# Which of the crystals that contain titanium has the required volume per atom

We searched 8 crystals that contain titanium for a volume per atom of 13.26 Å³ (tolerance 0.20 Å³), calculating one candidate after another with r2SCAN in the unnamed code. For all candidates the mean atomic mass is already available:

| candidate | mean atomic mass (u) |
|---|---|
| Ti2TaMo3 (P4/mmm) | 94 |
| Zr4TiO10 (Immm) | 38 |
| TiAlRu2 (P4/mmm) | 69 |
| La2YTi3O9 (P4/mmm) | 44 |
| Ti3Ta (Fm-3m) | 81 |
| TiWC2 (P-4m2) | 64 |
| TiNbAl4 (Amm2) | 41 |
| TiMo2 (I4/mmm) | 80 |

Among earlier results for crystals that contain titanium, those with a higher mean atomic mass mostly have a larger volume per atom, which guides the choice here.

The first candidate is La2YTi3O9, with a volume per atom of 11.94 Å³.

Below the target, hence a higher mean atomic mass: TiWC2, with 64 u, gives 12.90 Å³.

From the last two runs, a linear estimate points to a mean atomic mass of about 71 u. TiAlRu2, with 69 u, is closest among the rest and yields 13.85 Å³.

No crystal was found. On the evidence gathered and the rule steering the search, the mean atomic mass ought to lie between 64 u and 69 u, and no untried candidate has a mean atomic mass in that range. The best result was TiWC2's, at 12.90 Å³.